### Finding the biaxial strain in the (0001) plane that gives ZrSn4Se2S8 (P3m1) the wanted minimum direct gap

Question: at which biaxial strain in the (0001) plane does ZrSn4Se2S8 (P3m1) reach a minimum direct gap of 1.42 eV, to within 0.01 eV? The answer comes from r2SCAN+rVV10 calculations run in VASP 6.6.1. The structures used here come from an earlier relaxation with PBE+D3(BJ). Keep in mind that results exist only at 0, +0.5, +1 and +1.5 %.

A first calculation at 0 % comes out at 1.32 eV. At the end of the range, the first run gave a value that is too low. That leaves settings on one side only. Next is +1 %, which gives 1.39 eV.

A linear estimate from the last two runs points to about +1.43 %. We use +1.5 %, the closest setting available, and get 1.42 eV. That counts as a match for the target, and the search ends here after three runs.